The question is what strain along [010] under uniaxial stress brings the band gap of Al2O3 (C2/m) to 5.13 eV, give or take 0.01 eV. It is settled by BLYP+D3(BJ) calculations in SIESTA. Relaxation of the structures was done first, with LDA. Calculations are limited to -1.6, -0.8, 0, +0.8 and +1.6 %.

The first run, at 0 %, gives 5.09 eV.

That is too low, and one run does not show which way to go. A second run at +0.8 % gives 5.05 eV.

The last two runs, joined by a straight line, point to about −0.80 %. The run is made at −0.8 %, the nearest setting, and gives 5.13 eV.

The result is within the tolerance. The search is complete after three runs.